**The elastic constant C11 of crystals of space group R-3c: a targeted search**

The question addressed here is which of 11 crystals of space group R-3c reaches an elastic constant C11 of 269 GPa, allowing a deviation of 10 GPa. Candidates were calculated singly with SevenNet-0 in SevenNet 0.13.0. The table below gives, for each candidate, the mean nearest-neighbour distance obtained in earlier calculations.

| candidate | mean nearest-neighbour distance (Å) |
|---|---|
| AgAu2Sn3 | 2.8885 |
| Ga2O3 | 1.9510 |
| NbCuO3 | 1.9987 |
| CuOsO3 | 1.9365 |
| LiBiO3 | 1.9738 |
| CuBiO3 | 1.9534 |
| Tl2O3 | 2.2476 |
| ScInO3 | 2.0733 |
| AlInO3 | 1.9668 |
| NiAu2Sn3 | 2.7302 |
| Rb3CuO2 | 2.3649 |

Among crystals of space group R-3c, a larger mean nearest-neighbour distance has in earlier results mostly gone together with a lower elastic constant C11, and the search makes use of this.

The value obtained for LiBiO3, the starting candidate, is 178 GPa. As the result falls short of the target, the search moves to a smaller mean nearest-neighbour distance. The next candidate, CuOsO3 (1.9365 Å), yields 275 GPa. This crystal meets the target within the tolerance and is the one sought.